The target is a lattice parameter a of 6.08 Å for CuInS2 (I-42d), within 0.04 Å, and the setting to be found is the share of S replaced by Te. All runs use PET-OMat-S in UPET 0.3.1. Only the settings 0, 25, 50, 75 and 100 % can be used for the calculations.

The first run, at 50 %, gives 5.93 Å. Since the result is too low and the direction is not known from a single run, we try 0 %. This gives 5.57 Å. A linear estimate from the last two runs puts the target at about 71 %. We run the nearest available setting, 75 %, and get 6.11 Å. The value falls within the tolerance of the target, which completes the search in three runs.